### Search among crystals of two elements for a given maximum zone-centre phonon frequency without LO shift

The question is which of 10 crystals of two elements reaches a maximum zone-centre phonon frequency without LO shift of 267 cm⁻¹, with a tolerance of 30 cm⁻¹. Candidates are calculated individually with PBEsol in Quantum ESPRESSO 7.5.

The mean nearest-neighbour distance of each candidate is known from earlier calculations and is listed below.

| candidate | mean nearest-neighbour distance (Å) |
|---|---|
| Hf3N4 (Fd-3m) | 2.108 |
| Zr3Hf (Cu3Au type) | 3.148 |
| AgCl (wurtzite) | 2.545 |
| CdAg (Fd-3m) | 2.865 |
| NbH2 (fluorite) | 1.955 |
| SrPd5 (P6/mmm) | 2.747 |
| AuSn3 (Cu3Au type) | 3.219 |
| NbMo (CsCl type) | 2.764 |
| MnPd (CsCl type) | 2.660 |
| ZrSi (Pnma) | 2.587 |

The candidates are crystals of two elements. For such crystals of two elements, earlier results link a larger mean nearest-neighbour distance with a lower maximum zone-centre phonon frequency without LO shift in most cases. The choice relies on this link.

Starting with NbH2, the result is 1297 cm⁻¹. The value exceeds the target, so the search moves to a larger mean nearest-neighbour distance. Zr3Hf, at 3.148 Å, gives 180 cm⁻¹. The result is too low, so the next candidate has a smaller mean nearest-neighbour distance: CdAg, at 2.865 Å. It gives 143 cm⁻¹. Against the trend, CdAg moves the result away from the target. The search continues, with mean nearest-neighbour distance treated as a guide rather than a rule. To bring the value up, SrPd5 is calculated next, with a smaller mean nearest-neighbour distance of 2.747 Å. It yields 258 cm⁻¹. The result matches the target of 267 cm⁻¹ within the tolerance, so this crystal is the one sought.